This search goes through 9 crystals that contain calcium to find one with an effective hole mass of 0.72 mₑ, within 0.04 mₑ. Candidates are calculated one by one with AM05, using SIESTA 5.4.2. Each candidate's band gap is known from earlier calculations. The values are:

```
candidate    structure  band gap (eV)
Cs4RbCa2As3     I4/mmm            0.4
Ca3BiCl3         Pm-3m            1.8
CaIn2Te4           I-4            1.3
CaTe         rock salt            1.6
CaTiO3            Amm2            2.2
CaO          rock salt            3.6
NaCaLaBr6         P312            3.7
Ca3LaTa3O12        R3m            3.1
Ca3PCl3          Pm-3m            1.8
```

Among crystals that contain calcium, a larger band gap mostly goes with a larger effective hole mass, as earlier results show. We use this to choose among the candidates. We start with NaCaLaBr6, which gives 1.10 mₑ. The value exceeds the target, so a crystal with a smaller band gap comes next. For Ca3LaTa3O12, with 3.1 eV, the result is 1.33 mₑ. The result for Ca3LaTa3O12 moved away from the target, against the rule of thumb. So the band gap does not decide everything. The search continues. To lower the result, we choose a smaller band gap. The candidate CaIn2Te4 (1.3 eV) gives 1.09 mₑ. The result is above the target. The next choice is a crystal with a smaller band gap: Cs4RbCa2As3, at 0.4 eV. It gives 0.70 mₑ. The result lies within the tolerance around the target, which makes this crystal the answer to the search.